Which of 8 crystals with the spinel structure has a lattice parameter a of 10.505 Å, within 0.100 Å? The lattice parameter a is calculated for one candidate at a time with PBE in CP2K.

The mean atomic mass of each candidate is already known and is listed below:

```
candidate  mean atomic mass (u)
Cr2CuSe4                  69.06
Lu2CdSe4                 111.18
Na2MoO4                   29.42
Y2ZnSe4                   79.87
MgIn2O4                   45.42
MgAl2S4                   29.50
MgGa2O4                   32.54
Co2NiS4                   43.54
```

Among crystals with the spinel structure, a higher mean atomic mass has mostly gone with a larger lattice parameter a in earlier results, and the search uses this as a guide.

For the first candidate, MgGa2O4, the result is 8.495 Å. That is too low, so a crystal with a higher mean atomic mass comes next: Y2ZnSe4, whose mean atomic mass is 79.87 u. It gives 11.545 Å. Joining the last two results with a straight line points to a mean atomic mass of roughly 63.73 u. Of those left, Cr2CuSe4, at 69.06 u, is nearest. It gives 10.461 Å. With this result the target is met, and the search among the crystals is complete.